I want to find the strain along [001] under uniaxial stress at which the minimum direct gap of NaBr (rock salt) reaches 4.054 eV, within 0.004 eV, using PBEsol calculations in Elk. Before these runs, the structures were relaxed with r2SCAN. The settings open to me are -2, -1, 0, +1 and +2 %, and nothing else.

I started at +1 % and got 4.031 eV. The value is below the target. To find out which way to move, I ran +2 %, which gives 4.008 eV. The last two runs, joined by a straight line, point to about 0.0 %. The closest I can take is 0 %, which gives 4.056 eV. That matches 4.054 eV within tolerance. Done.